In this example we search among 14 crystals of space group Pmmn. The goal is a formation energy of -0.84 eV/atom, within 0.06 eV/atom. We run PET-OMat-S calculations in UPET, one candidate after another. Earlier calculations give the mean nearest-neighbour distance of each candidate. The table below lists these values.

| candidate | mean nearest-neighbour distance (Å) |
|---|---|
| NiAg2Sn | 2.753 |
| WSiGe | 2.637 |
| ScInN2 | 2.264 |
| ScGaN2 | 2.154 |
| ZrSiN2 | 1.976 |
| OsB2 | 1.949 |
| HfNbN2 | 2.241 |
| ScAlN2 | 2.085 |
| GaPt2Bi | 2.644 |
| CuAg | 2.678 |
| Ni3Mo | 2.517 |
| NbVNi4 | 2.532 |
| Sc4GaInN6 | 2.211 |
| Ni3Sn | 2.563 |

Here is a useful pattern from earlier results. Among crystals of space group Pmmn, the formation energy is mostly higher when the mean nearest-neighbour distance is larger. This guides the search. Let us begin with Sc4GaInN6. Its formation energy is -1.23 eV/atom. The target is higher than this. We move to a crystal with a larger mean nearest-neighbour distance. That is Ni3Mo, at 2.517 Å. The result is -0.10 eV/atom. By a straight line through the last two points, the target lies near 2.317 Å in mean nearest-neighbour distance. ScInN2 (2.264 Å) is nearest and gives -0.82 eV/atom. That is a match. The crystal meets the target of -0.84 eV/atom, and the search ends after three runs.